**Searching crystals of three elements for a chosen maximum zone-centre phonon frequency without LO shift**

Among 14 crystals of three elements, which has a maximum zone-centre phonon frequency without LO shift of 264 cm⁻¹? We accept a deviation of 20 cm⁻¹. The maximum zone-centre phonon frequency without LO shift comes from SevenNet-0 calculations in SevenNet, one candidate at a time.

From earlier calculations, the candidates have these bulk moduli:

| candidate | structure | bulk modulus (GPa) |
|---|---|---|
| TaNb3Se8 | P2/m | 45.6 |
| GaAlAs2 | R3m | 63.0 |
| NaCuHg | P-6m2 | 23.8 |
| TiTaW2 | P4/mmm | 209.7 |
| AlInO3 | cubic perovskite | 188.2 |
| GaIn6As7 | R3m | 42.5 |
| FeCoPd2 | Pmmm | 117.0 |
| Al3AsP2 | Imm2 | 85.5 |
| Zr3HfS8 | I-42m | 115.4 |
| GeSn2Pb | Pmm2 | 34.5 |
| PtW3Si5 | Imm2 | 197.5 |
| Zr2HfN3 | P-3m1 | 267.6 |
| In2Co3Bi2 | C2/m | 95.0 |
| Co3NiC2 | Pm | 271.0 |

Among crystals of three elements, those with a higher bulk modulus mostly have a higher maximum zone-centre phonon frequency without LO shift, according to earlier results. The search follows this. The first calculation, for GeSn2Pb, gives a maximum zone-centre phonon frequency without LO shift of 182 cm⁻¹. That is too low. So we take a crystal with a higher bulk modulus: Al3AsP2, at 85.5 GPa. It gives 401 cm⁻¹. The last two results, joined by a straight line, point to a bulk modulus of about 53.6 GPa. Nearest among the remaining crystals is TaNb3Se8, with 45.6 GPa. Its result is 253 cm⁻¹. So this crystal is the one. The search took three runs.